For Ni3Sn2S2 (R-3m), the pressure giving a lattice parameter a of 5.2635 Å, within 0.0100 Å, was sought. The runs used LDA in VASP. Runs were available for 0, 5, 10, 15 and 20 GPa, and only for these.

At 0 GPa, the starting point, the result was 5.3676 Å. It is known that pressure usually shortens the lattice parameters. With the value too high, 10 GPa was chosen next and gave 5.1867 Å. A straight line through the last two runs reached the target at about 5.8 GPa. The nearest available setting was 5 GPa, which gave 5.2658 Å. With this the target of 5.2635 Å was met within the tolerance, and the search stopped.

The following table records every run in the order it was made.

\begin{tabular}{lr}
\hline
pressure (GPa) & a (Å) \\
\hline
0 & 5.3676 \\
10 & 5.1867 \\
5 & 5.2658 \\
\hline
\end{tabular}